### Which of the crystals that contain strontium has the wanted elastic constant C44

The target was an elastic constant C44 of 14.81 GPa, within 2.00 GPa. The candidates were 9 crystals that contain strontium. I calculated one at a time, with SevenNet-l3i5+D3(BJ) in SevenNet 0.13.0.

Earlier calculations give the volume per atom for each candidate:

| candidate | structure | volume per atom (Å³) |
|---|---|---|
| Sr2ScNbO6 | P4/mmm | 13.53 |
| SrS | rock salt | 26.86 |
| SrTe | rock salt | 36.26 |
| SrSe | rock salt | 30.07 |
| Sr3TaAl3Si2O14 | P321 | 12.87 |
| SrO | rock salt | 17.17 |
| Na2Sr2CS | P-6 | 21.08 |
| Sr2ScBiO6 | P4/mmm | 14.41 |
| Sr2TiMnO6 | P4/mmm | 11.64 |

I chose by volume per atom. In earlier results for crystals that contain strontium, crystals with a larger volume per atom mostly have a lower elastic constant C44. The first candidate was Sr2TiMnO6. Its elastic constant C44 came out at 99.59 GPa. The value was too high, so the next candidate needed a larger volume per atom. SrTe has 36.26 Å³. Its result was 10.11 GPa. That falls short. A crystal with a smaller volume per atom should help, so I ran SrSe, whose volume per atom is 30.07 Å³. It gave 15.06 GPa. This one fits, so I stopped here.